The question is at which share of Hf replaced by Zr the volume per atom of HfN (rock salt) reaches 11.366 Å³, within 0.020 Å³. I answered it with calculations using PET-OMAD-S in UPET 0.3.1. Keep in mind that calculations could only be done for 0, 33.3, 66.7 and 100 %.

Starting at 33.3 %, the result is 11.504 Å³. That is too high, and one run doesn't show which way to go, so the second run is at 100 %. It gives 11.778 Å³. Since the result got worse, the next try is on the opposite side, at 0 %, with 11.368 Å³. Close enough: the result is within tolerance, and three runs were needed in total.